The question is at which strain along [100] under uniaxial stress the uniaxial stress of ZrHfCN (Cm) reaches −5.5 GPa, within 0.5 GPa, and PET-OMAD-S calculations in UPET are used to find it. Keep in mind that the available settings are limited to -1.6, -0.8, +0.8 and +1.6 %.

Starting at +0.8 %, the calculation yields 2.6 GPa. Because more stretching needs more tensile stress, a result that is too high points toward −1.6 %. Running that setting gives −5.4 GPa. This is close enough to the target of −5.5 GPa, and the search ends after two runs.